Finding the biaxial strain in the (010) plane that gives HfVO4 (P2_1) the wanted mean nearest-neighbour distance

We look for the biaxial strain in the (010) plane at which HfVO4 (P2_1) has a mean nearest-neighbour distance of 1.9123 Å, within 0.0002 Å, and run PBE calculations in Quantum ESPRESSO 7.5 to find it. We can run the calculations only at 0, +1, +2 and +3 %.

The first run, at 0 %, gives 1.9217 Å. We begin at the edge of the range and get a value that is too high. This leaves one direction open, so we continue with +2 % and obtain 1.9122 Å.

That is close enough to the target of 1.9123 Å, and the search ends. Interpolation between the runs places an exact 1.9123 Å at roughly +1.98 %.